### The ionisation energy across films with (110) faces and the search for a target value

Among 8 films with (110) faces, we look for an ionisation energy of 4.699 eV, within 0.070 eV, and run WC in Quantum ESPRESSO 7.5 on one candidate at a time. Before these calculations, we relax the crystal structures with PBEsol.

Previous calculations supply the band gap for each candidate, listed here.

| candidate | crystal structure | film | band gap (eV) |
|---|---|---|---|
| Sc4AlN5(110) | C2/m | 8.8 Å | 0.691 |
| ZrO2(110) | – | 7 Å, Zr at the surface | 3.257 |
| Zr3W2O10(110) | – | 7 Å, W at the surface | 0.312 |
| Cs2PtI2Br4(110) | – | 8 Å, I at the surface | 0.897 |
| Y2Si2O7(110) | C2/m | 16.1 Å | 4.313 |
| AlSb(110) | zinc blende | 17.4 Å | 0.596 |
| Si(110) | diamond | 9.6 Å, H-capped | 0.941 |
| SiO2(110) | rutile | 14.8 Å | 3.853 |

Earlier results for films with (110) faces show that those with a larger band gap mostly have a higher ionisation energy. This guides the choice of candidates.

We begin with Y2Si2O7(110), which gives 6.359 eV. The result exceeds the target. We therefore pick ZrO2(110), whose band gap is smaller at 3.257 eV, and obtain 5.874 eV. From a linear estimate, the target lies at a band gap of about 0.699 eV. Among the candidates left, Sc4AlN5(110) is closest with 0.691 eV, giving 3.244 eV. The value falls short, so we move to Si(110), with a larger band gap of 0.941 eV. It returns 4.684 eV. It is the crystal the search is after, so no further candidate is checked.